The task is to find the biaxial strain in the (010) plane that puts the minimum direct gap of Ce3ZrO8 (C2/c) at 4.64 eV, with a tolerance of 0.02 eV. We calculate with r2SCAN0, using the unnamed plane-wave code. The geometries come from an earlier relaxation with PBEsol, not from the method used for the values. The available settings are 0, +1.2, +2.4 and +3.6 %. There are no runs at any other setting.

We start at +3.6 %. That gives 4.38 eV.

Too low at an extreme setting means the search can only move one way. The next run uses +1.2 % and returns 4.63 eV.

Inside the tolerance. The search finishes after two runs.